We are looking among 17 point defects in crystals that contain tin for one with a change in volume per atom of 1.5 %, give or take 0.2 %. Each candidate is calculated separately with LDA in CP2K. For each candidate, the distance to the site's neighbours is already known from earlier calculations, as listed here.

| candidate | crystal structure | defect | mean distance to neighbours (Å) |
|---|---|---|---|
| Ge2Sn | P3m1 | B-doped, cell of 24 atoms | 2.176 |
| TiSnS4 | P-3m1 | Br-doped, −1.2% biaxial strain in the (0001) plane, cell of 24 atoms | 2.656 |
| Si2Ge2SnC | P3m1 | 25% B, −2% biaxial strain in the (0001) plane | 1.548 |
| Si3GeSnC3 | P3m1 | Sb-doped, cell of 32 atoms | 2.663 |
| AgSnSe2 | R-3m | 25% Ti | 2.632 |
| Si7Sn | Amm2 | Al-doped, cell of 32 atoms | 2.387 |
| TiSn2S6 | C2/m | Bi-doped, cell of 27 atoms | 2.718 |
| Cu3Sn | Pmmn | 16.7% Ag | 2.790 |
| Si2GeSn | Pm | In-doped, +1.5% biaxial strain in the (010) plane, cell of 32 atoms | 2.577 |
| MoSnS4 | P-6m2 | In-doped, cell of 24 atoms | 2.550 |
| Si3Ge3SnC | Pm | 16.7% As | 2.470 |
| Si3Ge3Sn4 | Imm2 | 12.5% As | 2.499 |
| SiGe2Sn | P-4m2 | 12.5% B | 2.125 |
| Si6GeSn | P-42m | Sb-doped, cell of 32 atoms | 2.574 |
| GeSnO4 | P-42_1m | Ga-doped, cell of 24 atoms | 1.973 |
| GeSnSe2 | Pmc2_1 | 12.5% Sb, −0.5% biaxial strain in the (001) plane | 2.714 |
| Sn3TeSe2 | P-3m1 | Sb-doped, cell of 24 atoms | 3.016 |

In earlier results for point defects in crystals that contain tin, the change in volume per atom was mostly larger where the distance to the site's neighbours was larger. This tells us which candidate to try next.

For Si3Ge3SnC with 16.7% As, the first candidate, the change in volume per atom is 0.4 %. That is too low, so the next pick has a larger distance to the site's neighbours: Br-doped TiSnS4, at 2.656 Å. It gives 1.5 %. The search stops with this crystal, since it is the one we were looking for.